**Rb4CuIrC4 (P-3m1): finding the share of Rb replaced by Cs that gives a chosen band gap**

Goal: find the share of Rb replaced by Cs at which Rb4CuIrC4 (P-3m1) has a band gap of 1.17 eV (±0.01 eV). All runs used HSE03 in VASP 6.6.1. All structures had been relaxed with PBEsol before these runs. Runs are only available at 0, 25, 50, 75 and 100 %.

First run at 75 %, result 1.29 eV. Too high, but one run can't show which way to move. A second run at 50 %: 1.25 eV. That moved the right way but too little. At 25 % I get 1.17 eV. Close enough to 1.17 eV, so that ends the search after three runs.